### Which of the crystals of three elements comes closest to a target density of states at the Fermi level?

The task is to find, among 8 crystals of three elements, one whose density of states at the Fermi level is 0.359 states/eV per atom to within 0.010 states/eV per atom. Each candidate is calculated in turn with PBEsol in VASP 6.6.1. The crystal structures used here had been relaxed beforehand with LDA. We already know the mean atomic mass of all candidates:

```
candidate         mean atomic mass (u)
CoAuSn2 (Imm2)                     123
CuAuSn2 (Imm2)                     124
Ga2PtRu (P4/mmm)                   109
Fe7CuC2 (P4/mmm)                    48
Ga2IrRu (P4/mmm)                   108
Ga2CoRu (P4/mmm)                    75
Ga2NiRu (P4/mmm)                    75
AgAuSn2 (Imm2)                     136
```

For crystals of three elements, earlier results suggest that the density of states at the Fermi level tends to be lower when the mean atomic mass is higher. We let this guide the search.

For the first candidate, Ga2PtRu, we obtain a density of states at the Fermi level of 0.255 states/eV per atom. Too low. We therefore choose Ga2CoRu, whose mean atomic mass is lower (75 u), and find 0.483 states/eV per atom. This is too high, so we turn to a crystal with a higher mean atomic mass: Ga2IrRu, with 108 u. It gives 0.357 states/eV per atom. The result fits the target of 0.359 states/eV per atom, so this is the crystal we wanted. In all, the search took three runs.